Target ionisation energy for SiC (zinc blende): search over the thickness of a hydrogen-capped film with (110) faces

The ionisation energy of SiC (zinc blende) is to be brought to 5.77 eV, within 0.01 eV, by choice of the thickness of a hydrogen-capped film with (110) faces. Runs at several settings are calculated with HSE06@PBE in GPAW. The calculations were done on structures that had previously been relaxed with PBE. Runs can be performed at the following settings only: 6.2, 7.8, 9.3 and 10.9 Å.

First, 7.8 Å is tried. This gives 5.71 eV.

Too low a value is found, but one run does not show the direction. A second run at 6.2 Å gives 5.77 eV.

This result is accepted, as it falls within the tolerance of the target. The search required two runs.